This search runs through 11 crystals of space group I-4 that contain nitrogen, one calculation at a time, until one has a density of 3.8 g/cm³, within 0.1 g/cm³. All calculations use MACE-MPA-0 in MACE. To guide the choice, the table below gives the mean atomic mass of each candidate, which is known in advance.

```
candidate	mean atomic mass (u)
AlGa4N5	38
Zn2GaPN4	36
AlGaIn2N4	48
Si5GeN8	23
HfSi4GeN8	34
TlGe2SbN4	66
HfSi5N8	31
ZrSi4GeN8	28
AlIn2AsN4	48
YTlGe2N4	62
Ga4InN5	46
```

Among crystals of space group I-4 that contain nitrogen, a higher mean atomic mass has mostly gone together with a higher density in earlier results, and the search makes use of this. The first candidate is Ga4InN5, whose density comes out at 6.2 g/cm³. Too high, so we move to a lower mean atomic mass. The choice is Si5GeN8, whose mean atomic mass is 23 u, and its result is 3.8 g/cm³. That result lies within the tolerance, which makes this crystal the one being sought. The search ends after two runs.